**Locating a wanted substitution energy among point defects in crystals that contain potassium**

I ask which of 15 point defects in crystals that contain potassium has a substitution energy of -1.19 eV, within 0.20 eV, and calculate the substitution energy for one candidate at a time with SevenNet-0 in SevenNet.

Earlier calculations give the following values of change in volume per atom for the candidates.

<table>
<tr><th>candidate</th><th>crystal structure</th><th>defect</th><th>change in volume (%)</th></tr>
<tr><td>K3Ta2NbO9</td><td>P4/mmm</td><td>Cl-doped, cell of 60 atoms</td><td>1.880</td></tr>
<tr><td>KNbO3</td><td>P4mm</td><td>S-doped, cell of 40 atoms</td><td>3.305</td></tr>
<tr><td>KLaRu2O6</td><td>Amm2</td><td>Ta-doped, cell of 30 atoms</td><td>1.353</td></tr>
<tr><td>KS</td><td>P-62m</td><td>P-doped, cell of 36 atoms</td><td>1.129</td></tr>
<tr><td>KO</td><td>P-62m</td><td>N-doped, cell of 36 atoms</td><td>2.445</td></tr>
<tr><td>KFe2As2</td><td>I4/mmm</td><td>Pt-doped, cell of 25 atoms</td><td>1.261</td></tr>
<tr><td>K2NaInP2</td><td>C2/c</td><td>Sn-doped, cell of 24 atoms</td><td>0.294</td></tr>
<tr><td>KMgH3</td><td>cubic perovskite</td><td>Ba-doped, cell of 40 atoms</td><td>0.176</td></tr>
<tr><td>KBe2BO3F2</td><td>R32</td><td>Ge-doped, cell of 36 atoms</td><td>2.969</td></tr>
<tr><td>K4HgP2</td><td>R-3m</td><td>Ba-doped, cell of 28 atoms</td><td>-0.526</td></tr>
<tr><td>KMgP</td><td>P4/nmm</td><td>Sr-doped, cell of 24 atoms</td><td>-0.508</td></tr>
<tr><td>K2TaNbO6</td><td>Pmm2</td><td>Zr-doped, cell of 40 atoms</td><td>1.697</td></tr>
<tr><td>KAuF4</td><td>I4/mcm</td><td>Cl-doped, cell of 24 atoms</td><td>4.109</td></tr>
<tr><td>KNaTa2O6</td><td>P4/mmm</td><td>Cl-doped, cell of 40 atoms</td><td>5.439</td></tr>
<tr><td>KLiTa2O6</td><td>R3</td><td>Sr-doped, cell of 40 atoms</td><td>-0.647</td></tr>
</table>

In earlier results for point defects in crystals that contain potassium, crystals with a larger change in volume per atom mostly had a higher substitution energy. I rely on this when picking the next candidate.

Beginning with Sn-doped K2NaInP2, I get 0.20 eV. Too high. I therefore pick Sr-doped KLiTa2O6, whose change in volume per atom is smaller at -0.647 %, and obtain -2.16 eV. The linear estimate through the last two points is a change in volume per atom of -0.260 %. The nearest candidate still open is Sr-doped KMgP, with -0.508 %. The result is -0.74 eV. That is too high, so I turn to a crystal with a smaller change in volume per atom: Ba-doped K4HgP2, whose change in volume per atom is -0.526 %. It gives -1.04 eV. This crystal meets the target of -1.19 eV, so the search ends here.